**Finding the biaxial strain in the (001) plane at which Cs4As3Cl3 (Cm) has the wanted density**

We want to find the biaxial strain in the (001) plane at which the density of Cs4As3Cl3 (Cm) comes to 3.51 g/cm³, to within 0.01 g/cm³, using PBEsol calculations in VASP. The available settings are -2, -1, 0, +1 and +2 %, and any answer must come from this list.

A first run at 0 % yields 3.56 g/cm³. Our current value was too high. Physics helps here: stretching a crystal usually lowers its density. That fixes the side of the next setting, +1 %, and the run there gave 3.51 g/cm³. This result is inside the tolerance, so the search is complete.